The question is at which share of Sc replaced by Ga the density of ScAlN2 (R-3m) reaches 5.76 g/cm³, within 0.08 g/cm³. I answer it with PET-OMat-S calculations in UPET. The protocol allows runs at 0, 25, 50, 75 and 100 % and at no other settings.

I begin with a run at 75 % and obtain 5.27 g/cm³.
The result falls short of the target. To see which way to move, I make a second run at 25 %, which gives 4.50 g/cm³.
That was the wrong direction. Next I take 100 %, on the other side, with a result of 5.71 g/cm³.
That meets the target of 5.76 g/cm³ within the tolerance, and the search ends after three runs.